A search among crystals that contain hafnium for a given elastic constant C11

Target: an elastic constant C11 of 136.2 GPa, within 20.0 GPa. Candidates: 12 crystals that contain hafnium. Method: PET-OMat-S in UPET 0.3.1, one candidate per run. Earlier calculations give the formation energy of each candidate:

```
candidate          formation energy (eV/atom)
HfCdBi2 (R-3m)                          0.017
HfPbSbN (P3m1)                         -0.523
HfTiGe2 (P4/mmm)                       -0.506
Hf3TiMo8 (P-4m2)                       -0.115
HfTa3C4 (Pm-3m)                        -0.748
Hf4Pt7Ge6 (Im-3m)                      -0.643
HfNbSiC (R3m)                          -0.583
ZrHf2CN2 (I4mm)                        -1.581
HfFeCo3Ni3 (P4mm)                      -0.191
HfAg3 (P6_3/mmc)                        0.128
HfN (rock salt)                        -1.805
Hf6AlBSb (P-6)                         -0.397
```

Earlier results for crystals that contain hafnium show that a higher formation energy mostly goes with a lower elastic constant C11. This guides the choice.

The first candidate is Hf6AlBSb. Its elastic constant C11 comes out at 213.6 GPa. Since the value is too high, we try Hf3TiMo8. Its formation energy of -0.115 eV/atom is higher. The result is 281.2 GPa. Against expectation, Hf3TiMo8 moved the result away from the target. Formation energy is only part of the picture. The search continues. Since the value is too high, we try HfAg3. Its formation energy of 0.128 eV/atom is higher. The result is 137.9 GPa. This crystal matches the target of 136.2 GPa. No further candidates are needed.